Search for a prescribed volume per atom among crystals of three elements

PET-MAD-S 1.6 calculations in UPET 0.3.1, one candidate at a time, are used to find which of 10 crystals of three elements reaches a volume per atom of 17.100 Å³ within 0.600 Å³. The table gives the known mean atomic mass of every candidate.

| candidate | structure | mean atomic mass (u) |
|---|---|---|
| InBP2 | R3m | 46.89 |
| Li7VAs4 | C2/c | 33.27 |
| MgSiO3 | C2/m | 20.08 |
| Al2SbP | P-4m2 | 51.67 |
| Cd7Se5S2 | Immm | 88.99 |
| AlNO4 | P3_121 | 17.50 |
| Y3AlN4 | I4/mmm | 43.72 |
| Na2SiO3 | Cmc2_1 | 20.34 |
| W3Si4Ge2 | C2/m | 89.90 |
| SiSn3Pb | R3m | 118.28 |

For crystals of three elements, earlier results link a higher mean atomic mass mostly to a larger volume per atom. This guides the selection.

For Al2SbP, the first candidate, the volume per atom is 24.721 Å³. Too high. A lower mean atomic mass is needed, so AlNO4 (mean atomic mass 17.50 u) is calculated, giving 9.874 Å³. A linear estimate places the target near a mean atomic mass of 34.13 u. The closest remaining candidate, Li7VAs4 at 33.27 u, yields 17.853 Å³. Linear estimation suggests a mean atomic mass of about 31.78 u. Among those left, Na2SiO3 (20.34 u) is closest, with a result of 12.721 Å³. The search ends without a match. The results so far and the guiding rule place the wanted mean atomic mass between 20.34 u and 33.27 u, but no untried candidate falls in this interval. The closest result is that of Li7VAs4, at 17.853 Å³.